A search for a given formation energy among crystals that contain copper

In this exercise, the formation energy of 13 crystals that contain copper is calculated one at a time with vdW-DF-cx in SIESTA until one comes within 0.0400 eV/atom of −0.1671 eV/atom.

For each candidate, the mean nearest-neighbour distance was obtained in earlier calculations. The values are collected here.

| candidate | structure | mean nearest-neighbour distance (Å) |
|---|---|---|
| ZnCu3O4 | Pmm2 | 1.983 |
| CuAg | R-3m | 2.706 |
| Al3Ni2Cu3 | C2/m | 2.414 |
| Cu2NF | P-4m2 | 1.945 |
| InCuAgRu | Pmmm | 2.732 |
| Cu4Te3Se | P4mm | 2.568 |
| NiCuSn8 | C222 | 2.734 |
| ZnCu | R-3m | 2.585 |
| CuAg5Sn2 | Pmm2 | 2.868 |
| V3Cu2TeS6 | P-62m | 2.346 |
| CuAuICl | Pmm2 | 2.495 |
| Cu2AgSb | P-6m2 | 2.544 |
| InCuAgIr | Pmmm | 2.747 |

Among crystals that contain copper, earlier results show that a larger mean nearest-neighbour distance mostly goes with a higher formation energy. We use this to choose the next candidate.

The first candidate is CuAg, with a formation energy of 0.1409 eV/atom. That is too high, so the next candidate should have a smaller mean nearest-neighbour distance: Al3Ni2Cu3, with 2.414 Å. It gives −0.2835 eV/atom. Drawing a straight line through the last two results gives a mean nearest-neighbour distance of about 2.494 Å. The closest remaining candidate is CuAuICl, at 2.495 Å, which gives −0.1070 eV/atom. No untried candidate has a mean nearest-neighbour distance between 2.414 Å and 2.495 Å, which is where the results so far and the search rule place the wanted crystal. With that, the search is over after three runs. The nearest value came from CuAuICl: −0.1070 eV/atom.